### Finding the strain along [1-100] under uniaxial stress that gives GaAlSb2 (P3m1) a target band gap

At which strain along [1-100] under uniaxial stress does the band gap of GaAlSb2 (P3m1) reach 0.683 eV, within 0.008 eV? Calculations with HSE06@PBE in GPAW 26.7.0 answer this. A relaxation with LDA preceded these calculations and fixed the structures. Calculations are available only at the following settings: 0, +0.5, +1 and +1.5 %.

The first run, at 0 %, gives 0.835 eV. Starting at an extreme setting gave a value above the target. The remaining candidates therefore all lie on one side, and +0.5 % is tried next. The result is 0.786 eV.

From the last two runs, a linear estimate gives about +1.55 %. The closest available setting, +1.5 %, yields 0.682 eV. That falls within the tolerance, which ends the search. It took three runs in total.